I looked for a shear modulus of 59.6 GPa, within 8.0 GPa, among 12 crystals of space group P3m1. Each candidate was calculated in turn, using PET-OMAD-S in UPET 0.3.1.

These are the mean nearest-neighbour distances from earlier calculations, one per candidate.

\begin{tabular}{lr}
\hline
candidate & mean nearest-neighbour distance (Å) \\
\hline
Hg3SeS2 & 2.558 \\
Ca2Mg4Bi3P & 2.856 \\
GaIn3Sb4 & 2.756 \\
AlTlPt4P3I3 & 2.515 \\
HfTa2CN2 & 2.199 \\
HfTa2SiC4 & 2.005 \\
TaV2WCN3 & 2.103 \\
Y3Sc2InSb6 & 2.979 \\
WMoC & 2.107 \\
Al5BPN5 & 1.852 \\
SiC7 & 1.575 \\
Cu2AgRu & 2.569 \\
\hline
\end{tabular}

Earlier results for crystals of space group P3m1 show that those with a larger mean nearest-neighbour distance mostly have a lower shear modulus. I used that to pick the next candidate.

SiC7 came first, with a result of 326.0 GPa.

The value was too high, so the next candidate needed a larger mean nearest-neighbour distance. GaIn3Sb4 has 2.756 Å. Its result was 20.1 GPa.

From the last two results, a linear estimate suggests a mean nearest-neighbour distance of about 2.604 Å. So I ran Cu2AgRu, whose mean nearest-neighbour distance of 2.569 Å is closest. That gave 51.6 GPa.

This one fits, so I stopped here.